## A screen of crystals of space group I4mm by Grüneisen parameter

Which of 15 crystals of space group I4mm has a Grüneisen parameter of 1.241, within 0.040? This is answered by calculating the Grüneisen parameter of one candidate at a time, with PBEsol in VASP 6.6.1. Listed below is the Debye temperature for each candidate, known from calculations carried out earlier.

| candidate | elastic Debye temperature (K) |
|---|---|
| TiAlCu | 485.5 |
| ZrIrSi3 | 288.7 |
| K4Mg4SbP3 | 305.6 |
| Sr4H4BrCl3 | 310.2 |
| Hf2NbC2N | 600.7 |
| CaIrSi3 | 356.6 |
| Hf2NbCN2 | 570.2 |
| KNa3Mg4Sb4 | 226.6 |
| TiTaNbC3 | 727.6 |
| WSiGe | 525.4 |
| K4Li4SeS3 | 334.5 |
| ZrHf2C2N | 605.8 |
| Sr4H4Br3Cl | 279.7 |
| K3NaMg4Sb4 | 222.8 |
| MoSiGe | 631.1 |

Within crystals of space group I4mm, previous results show a link between the two properties: a higher Debye temperature mostly means a larger Grüneisen parameter. The next candidate is chosen with this in mind.

The search begins with Sr4H4BrCl3, which gives 1.633. Too high, so the next choice is KNa3Mg4Sb4, whose Debye temperature is lower (226.6 K). The result is 1.399. The last result is too high, so a crystal with a lower Debye temperature is next: K3NaMg4Sb4, whose Debye temperature is 222.8 K. It gives 1.253. It matches the target of 1.241, so the search ends here.